Among 13 crystals of three elements, one is wanted with a minimum direct gap of 5.37 eV, give or take 0.20 eV. The minimum direct gap comes from QSGW calculations in VASP 6.6.1, run for one candidate at a time. The crystal structures were relaxed with r2SCAN before these calculations. Each candidate's mean atomic mass is already available, as listed here.

```
candidate,structure,mean atomic mass (u)
AlInAs2,P3m1,73
MgWN2,P6_3/mmc,59
MgMoN2,P6_3/mmc,37
CaMoO4,I4_1/a,33
ScSbO4,Cmmm,38
LiGaS2,I-42d,35
HfAl2Ru,F-43m,83
NbTlPt,half-Heusler,164
TiZnO3,R-3,32
Hf2CN4,P-3m1,61
Ca2MgO3,P-3m1,25
NbGaPt,half-Heusler,119
YCuO2,P6_3/mmc,46
```

Among crystals of three elements, a higher mean atomic mass has mostly gone with a smaller minimum direct gap in earlier results. That is a useful guide for picking the next candidate. A first calculation for ScSbO4 yields a minimum direct gap of 4.83 eV. To bring the value up, a crystal with a lower mean atomic mass is needed. TiZnO3, with a mean atomic mass of 32 u, gives 6.06 eV. Too high. Moving to a higher mean atomic mass, the next choice is MgMoN2 (37 u), which yields 2.39 eV. That is too low, so the next candidate has a lower mean atomic mass: CaMoO4, with 33 u. It gives 6.41 eV. To bring the value down, a crystal with a higher mean atomic mass is needed. LiGaS2, with a mean atomic mass of 35 u, gives 5.37 eV. That is close enough to 5.37 eV, which makes this the crystal the search was after.